**Finding the pressure that gives NbAlRu2 (Heusler) a chosen mean nearest-neighbour distance**

The question for NbAlRu2 (Heusler) is at which pressure its mean nearest-neighbour distance reaches 2.639 Å, within 0.002 Å. We answer it with PET-OMAD-S calculations in UPET. It is worth keeping in mind that the runs are limited to a fixed set of settings, namely 0, 3, 6, 9 and 12 GPa.

We start at 0 GPa and obtain 2.651 Å. Our current result is too high. We know from physics that pressure usually brings the atoms closer together. This points to 6 GPa as the next setting, and the calculation gives 2.630 Å. The linear estimate from the last two runs is about 3.4 GPa. The nearest available setting is 3 GPa, and there the value is 2.640 Å. With 2.640 Å at 3 GPa, the target of 2.639 Å is met, and the search ends after three runs.